We look for the biaxial strain in the (0001) plane that brings the minimum direct gap of Mo2TeSe2S (P3m1) to 0.736 eV (tolerance 0.020 eV), calculating with PBE+D3(BJ) in VASP 6.6.1. The choice is limited to -1.6, -0.8, 0, +0.8 and +1.6 %. Settings in between can't be run.

The first run, at 0 %, gives 0.835 eV. The value is above the target. To see which way the setting acts, we try +1.6 % and get 0.655 eV. A linear estimate from the last two points puts the target near +0.88 %. We run the closest available setting, +0.8 %, and get 0.742 eV. That is within the tolerance, so the search stops here.